Selecting one of the crystals of three elements by its band gap

Among 12 crystals of three elements, one was sought whose band gap came to 1.275 eV, to within 0.200 eV. The candidates were calculated one by one with HSE06@PBE, using GPAW. All structures used here had first been relaxed with PBEsol. For every candidate, the mean atomic mass had been known beforehand. The values are given below.

```
candidate,mean atomic mass (u)
SrPbF4 (P4/mmm),61.8
Sr3AsN (Pm-3m),70.4
Ca4As2Se (P-6m2),55.6
Mg3ZnSe4 (Cmmm),56.8
NaGaTe2 (I4/mcm),87.0
Hf3GeO8 (Immm),61.3
Mg5ZnO6 (Cm),23.6
In2AsP (F-43m),83.9
WSnO5 (Pmm2),54.6
BaMoO4 (I4_1/a),49.5
ZrCdO3 (R3c),50.3
Ca3AsCl3 (Pm-3m),43.1
```

Previous results had indicated that, among crystals of three elements, a higher mean atomic mass usually meant a smaller band gap, and candidates were chosen with this in view.

The first crystal calculated was WSnO5. Its band gap came out at 2.118 eV.

Since the result was too high, the search moved to SrPbF4, a crystal with a higher mean atomic mass of 61.8 u. Its value was 5.590 eV.

The calculation for SrPbF4 went against the rule of thumb and led away from the target. Evidently more than the mean atomic mass mattered. The search went on. Since the result was too high, the search moved to NaGaTe2, a crystal with a higher mean atomic mass of 87.0 u. Its value was 0.660 eV.

A straight line through the last two results put the target at a mean atomic mass of about 83.9 u. Of the candidates left, In2AsP came nearest, at 83.9 u, and it gave 0.803 eV.

As the value was below the target, Sr3AsN was calculated next, having a lower mean atomic mass, 70.4 u. It gave 1.440 eV.

This result met the target of 1.275 eV within the tolerance, so the crystal sought had been identified after five runs.